We determine the biaxial strain in the (010) plane at which the in-plane stress of H4C9N2O (C2/m) reaches 0.7 GPa within 0.1 GPa, using rVV10 calculations in the unnamed plane-wave code. The accessible settings are limited to -2, -1, +1 and +2 %.

We start at -2 % and obtain -1.1 GPa.

At this stage the result is too low. It is known that more stretching needs more tensile stress. The search therefore moves to +1 %, which yields 0.4 GPa.

The linear estimate from the last two runs is about +1.6 %. At +2 %, nearest to it, the result is 0.8 GPa.

Agreement with the target of 0.7 GPa is within the tolerance, which concludes the search after three runs.